The biaxial strain in the (0001) plane at which the density of KNbO3 (R3m) reaches 4.658 g/cm³, within 0.010 g/cm³, was determined from r2SCAN calculations performed with the unnamed plane-wave code. Runs can be performed only at the settings -2, -1, 0, +1 and +2 %, and no intermediate values are accessible.

The search was started at −2 %, where 4.726 g/cm³ was found.

The value obtained so far was too high. Since stretching a crystal usually lowers its density, the search moved to −1 %, which gave 4.661 g/cm³. The target of 4.658 g/cm³ is thus met within the tolerance, and the search was concluded after two runs.